Finding a crystal with a set density among crystals of two elements

Which of these 17 crystals of two elements has a density of 7.433 g/cm³, to within 0.400 g/cm³? We work through them one at a time with LDA in GPAW. The candidates and their known mean atomic mass are listed in the table below.

```
candidate          mean atomic mass (u)
Ag2Cl (CdI2 type)                 83.73
AlPt (R-3m)                      111.03
Cu2S (Pn-3m)                      53.05
TaAs (I4_1md)                    127.94
B4C (R-3m)                        11.05
CuS2 (Pa-3)                       42.56
NbSe2 (R3m)                       83.62
InAs (NiAs type)                  94.87
AlN (P4_2/mnm)                    20.49
NbC (WC type)                     52.46
ZnAl (CsCl type)                  46.18
VS (NiAs type)                    41.50
HfC (zinc blende)                 95.25
Cd2Au (I4/mcm)                   140.60
RhSn (P2_13)                     110.81
ZrN (rock salt)                   52.62
VW2 (I4/mmm)                     139.54
```

A useful guide for crystals of two elements: in earlier results, a higher mean atomic mass mostly came with a higher density. We choose candidates with this in mind. For AlPt, the first candidate, the density is 12.819 g/cm³. Above target, so we go to Cu2S, whose mean atomic mass is lower at 53.05 u. Result: 4.716 g/cm³. From the two latest results, a straight line gives a mean atomic mass of roughly 72.49 u. Among those left, NbSe2 is nearest with 83.62 u, and its result is 6.800 g/cm³. A straight line through the last two results puts the target at a mean atomic mass of about 92.91 u. Of the candidates left, InAs comes nearest (94.87 u), and it gives 7.089 g/cm³. That meets the target of 7.433 g/cm³ within the tolerance, and the search stops here.